Target elastic constant C33 within crystals of space group R3m that contain phosphorus

Using SevenNet-0 in SevenNet 0.13.0, candidates from 11 crystals of space group R3m that contain phosphorus are calculated one after another until one has an elastic constant C33 of 123.1 GPa, within 7.0 GPa. Earlier calculations give the following formation energy for the candidates.

```
candidate    formation energy (eV/atom)
Al3Ga2As4P                        -0.46
In2SbP                            -0.12
Ga7As2P5                          -0.40
Hf2PC                             -0.56
In7As6P                           -0.22
Li2Cd2PN                          -0.15
Al3InSb2P2                        -0.28
Ga5SbP2N2                         -0.09
Al5AsP2N2                         -0.60
Al7Sb2As2P3                       -0.43
CuPSe2                             0.03
```

Guide for crystals of space group R3m that contain phosphorus, from earlier results: a higher formation energy mostly comes with a lower elastic constant C33.

For Li2Cd2PN, the first candidate, the result is 104.0 GPa.

The result falls short, so the search moves to a lower formation energy: In7As6P (-0.22 eV/atom) yields 67.7 GPa.

The result for In7As6P moved away from the target, against the rule of thumb. Formation energy is not all that counts. The search goes on. To bring the value up, Ga7As2P5 follows, whose formation energy of -0.40 eV/atom is lower. Result: 120.7 GPa.

This is the crystal that was sought, and the search ends.